Target: a density of states near the Fermi level of 0.497 states/eV per atom, within 0.020 states/eV per atom, among 10 crystals of space group Pnma. Each candidate is calculated separately with PBE in FLEUR. These runs start from structures that PBEsol had already relaxed. For reference, the mean atomic mass of each candidate, known beforehand:

| candidate | mean atomic mass (u) |
|---|---|
| TiSi | 37.98 |
| MnB | 32.87 |
| CrP | 41.48 |
| HfSi | 103.29 |
| PtGe | 133.86 |
| PdSn | 112.56 |
| ZrGe | 81.93 |
| YNi | 73.80 |
| MoP | 63.46 |
| MnAs | 64.93 |

Earlier results for crystals of space group Pnma show that those with a higher mean atomic mass mostly have a lower density of states near the Fermi level. That guides which candidate to try. I started with MnB, which gives a density of states near the Fermi level of 0.554 states/eV per atom. The result is above the target, so the next candidate should have a higher mean atomic mass. CrP has 41.48 u and comes out at 0.821 states/eV per atom. With CrP, the result moved off target despite its mean atomic mass. The search goes on. To bring the value down, the next choice has a higher mean atomic mass: ZrGe, at 81.93 u, giving 0.228 states/eV per atom. A straight line through the last two results puts the target at a mean atomic mass of about 63.58 u. Among the remaining candidates, MoP comes nearest, at 63.46 u. It gives 0.508 states/eV per atom. This crystal fits the target of 0.497 states/eV per atom. The search ends here.